Finding the biaxial strain in the (010) plane at which Pd3Pt2IrGe3 (Pm) reaches a target density of states near the Fermi level

This search varies the biaxial strain in the (010) plane for Pd3Pt2IrGe3 (Pm) until its density of states near the Fermi level comes within 0.003 states/eV per atom of 0.263 states/eV per atom. Each run uses r2SCAN+rVV10 in VASP. A prior relaxation with r2SCAN supplies the structures used here. Runs are possible only at -3, -1.5, 0, +1.5 and +3 %.

Starting at 0 %, the calculation returns 0.289 states/eV per atom.

That is too high. One run does not show which way to go, so a second run follows at −3 %. It gives 0.264 states/eV per atom. With this result inside the tolerance, the search ends. It takes two runs in all.